## Screening crystals of space group P2/m for a target density

To find a density of 8.2 g/cm³ within 0.1 g/cm³ among 8 crystals of space group P2/m, we calculated the candidates one at a time with PBE+D3(BJ) in VASP 6.6.1. The mean atomic mass is already known for every candidate and is listed below.

```
candidate   mean atomic mass (u)
VSbSe4                        81
ScTaBi2Cl2                   119
GeSnS4                        53
NbMoS4                        53
TaBiTe4                      150
Ga4TeSe3                      80
ZrTaS4                        67
MnPbI2Cl2                     98
```

Among crystals of space group P2/m, a higher mean atomic mass has mostly gone with a higher density in earlier results, and the search uses that as a guide.

The search begins with NbMoS4, at 4.9 g/cm³.

The result is below the target, so the next candidate should have a higher mean atomic mass. ScTaBi2Cl2, with 119 u, comes out at 8.2 g/cm³.

That matches the target of 8.2 g/cm³, so the search ends here.